For AgCl (rock salt), the thickness of a film with (001) faces is sought at which the electron affinity equals 4.53 eV to within 0.01 eV. The calculations use PBE+D3 in GPAW 26.7.0. The crystal structures had been relaxed beforehand with a different method, PBE. The runs are restricted to the settings 8.4, 11.2, 14 and 16.9 Å. Intermediate values cannot be computed.

Starting at 11.2 Å, the result is 4.50 eV. As the value is below the target and one run cannot show the direction, the next run is at 16.9 Å. The result is 4.53 eV. Since this is within the tolerance, the search is closed, having taken two runs in total.